### Determination of the pressure at which PtSn (NiAs type) attains a specified minimum optical phonon frequency

For PtSn (NiAs type), runs with PET-OMAD-S in UPET were used to locate the pressure that gives a minimum optical phonon frequency of 87 cm⁻¹ ± 1 cm⁻¹. The search is restricted to the computed settings, namely 0, 2, 4 and 6 GPa.

At 0 GPa, the initial calculation yields 79 cm⁻¹.

A value that is too low at the outermost setting leaves only one direction open. This was the outcome of the first run, and the search continued with 2 GPa, which gave 83 cm⁻¹.

A linear estimate from the last two results places the target near 4.0 GPa. The closest setting, 4 GPa, gives 87 cm⁻¹.

The search therefore ends, having required three runs in total.